Problem: find the biaxial strain in the (0001) plane at which the band gap of Si5SnC6 (P3m1) reaches 0.62 eV within 0.03 eV. The band gap is calculated with PBE+D3 in GPAW. All calculations use structures previously relaxed with PBE. Only the settings -2.4, -1.2, 0, +1.2 and +2.4 % can be computed.

The first run, at 0 %, gives 0.93 eV. Too high. With one point the direction is undetermined, so the next run is at −2.4 %: 0.60 eV. The result lies within the tolerance, so the search ends here. Exact 0.62 eV: about −2.25 %, by interpolation between runs.